For Pt3Sn (Cu3Au type), we seek the pressure that yields a volume per atom of 15.36 Å³ to within 0.03 Å³, by means of LDA calculations in GPAW 26.7.0. The settings considered here are limited to 0, 3, 6, 9 and 12 GPa.

At 0 GPa, the first run returns 15.70 Å³.

The present value is too high. Because pressure lowers the volume per atom, the appropriate next setting is 6 GPa, and this yields 15.34 Å³. The result agrees with 15.36 Å³ to within the tolerance, so the search ends here, after two runs in total.